We search for the biaxial strain in the (0001) plane that brings the band gap of Se (P3_121) to 0.615 eV, allowing 0.020 eV, using PBE+D3(BJ) in Quantum ESPRESSO 7.5. Calculations can be done at -2, -1, 0, +1 and +2 % only, which sets the resolution of the answer.

A first run at 0 % yields 0.453 eV.
This is too low, and one run does not show which way to go. A second run at -2 % gives 0.255 eV.
A linear estimate from the last two runs puts the target near +1.6 %. We run at +2 %, the closest available setting, and obtain 0.622 eV.
The result is close enough to 0.615 eV, and no further runs are needed.